For SiSn (Cm), we look for the biaxial strain in the (010) plane that brings the density to 4.611 g/cm³, allowing a tolerance of 0.010 g/cm³. Each run is a calculation with PET-OMAD-S in UPET. The calculations are limited to a fixed set of settings, namely -2, -1, 0, +1 and +2 %, and no values in between are available.

We begin at 0 % and obtain 4.559 g/cm³.

The value so far is too low. Since stretching a crystal usually lowers its density, the next setting should lie on the side this indicates, and so we take −1 %, which gives 4.615 g/cm³. This is within the tolerance, and the search is complete after two runs.